# Screening crystals that contain aluminium for a chosen density

Let's find a crystal among 12 crystals that contain aluminium whose density is 4.965 g/cm³, within 0.200 g/cm³. We run CP2K 2026.2 with optB88-vdW on one candidate at a time.

To guide the choice we have the mean atomic mass for all candidates, as listed here.

| candidate | structure | mean atomic mass (u) |
|---|---|---|
| AlB7P8 | Pmm2 | 21.90 |
| AlGaSbAs | Pmm2 | 73.35 |
| Al2CoRu | Heusler | 53.49 |
| AlBP2 | C2/m | 24.93 |
| YAlGaN3 | Cm | 37.94 |
| Al2Ga2Sb3P | Cmm2 | 73.71 |
| Ta3AlC | Pm-3m | 116.37 |
| AlAgTe2 | I-42d | 97.51 |
| AlGa4P5 | R3m | 46.07 |
| AlAs | zinc blende | 50.95 |
| SrAl2 | cubic Laves | 47.19 |
| AlSb | zinc blende | 74.37 |

For crystals that contain aluminium, earlier results suggest that a higher mean atomic mass mostly goes with a higher density. That tells us which candidate to try. Our first choice is Ta3AlC, and we get 12.282 g/cm³. The result exceeds the target, so a lower mean atomic mass is needed. YAlGaN3 has 37.94 u and gives 4.810 g/cm³. This is the crystal we were looking for, so the search ends here.